This section determines the share of Hf replaced by Ta that brings the lattice parameter a of Hf8C5 (R-3m) to 6.3634 Å within 0.0300 Å. The calculations use PBEsol in the unnamed plane-wave code. We can run the calculation only at 0, 12.5, 62.5, 87.5 and 100 %.

A first calculation at 100 % returns 6.1953 Å. With the first run at the outermost setting and its value too low, all remaining settings lie on a single side. The calculation therefore continues with 87.5 %, which yields 6.2375 Å. Drawing a straight line through the last two results, we expect the target at about 50 %. The nearest setting we can use is 62.5 %, which yields 6.2958 Å. A straight line through the two latest runs meets the target near 34 %. The closest setting on offer is 12.5 %. It returns 6.4497 Å. No available setting meets the target of 6.3634 Å. It lies between the results for the neighbouring settings 12.5 % and 62.5 %, but both miss the tolerance. The search reports 62.5 % as the closest, with 6.2958 Å, and a linear interpolation places the target at about 41 %.

For reference, the next table gathers all of these runs in the sequence in which they were performed.

```
share replaced (%),a (Å)
100,6.1953
87.5,6.2375
62.5,6.2958
12.5,6.4497
```